Sought: the pressure at which W4TeSe4S3 (P3m1) has a volume per atom of 19.607 Å³, within 0.040 Å³. Calculations with r2SCAN+D3(BJ) in GPAW 26.7.0. Of all settings, only 0, 0.5, 1, 1.5 and 2 GPa can be used for runs.

The first run, at 0 GPa, gives 20.014 Å³.
It is known that pressure lowers the volume per atom. With the value too high, this favours 0.5 GPa, which gives 19.798 Å³.
A straight line through the last two runs reaches the target at about 0.94 GPa. The nearest available setting, 1 GPa, gives 19.610 Å³.
That matches 19.607 Å³ within tolerance, and the search stops here, after three runs.